We sought the pressure at which the density of HfGeO4 (I4_1/a) reaches 9.135 g/cm³, within 0.030 g/cm³. The density was calculated with r2SCAN in VASP. Only 0, 5, 10 and 20 GPa are available as settings for the runs.

At 0 GPa, the result is 8.503 g/cm³. It is known that pressure raises the density. The result so far was too low, so the next setting was 5 GPa. This gave 8.674 g/cm³. A straight line through the last two runs points to about 18.5 GPa. The run at 20 GPa, the nearest setting, gives 9.130 g/cm³. This lies within the tolerance, which ends the search after three runs.

We list the runs in the table below. They appear in the order in which they were made.

```
pressure (GPa)  density (g/cm³)
0                         8.503
5                         8.674
20                        9.130
```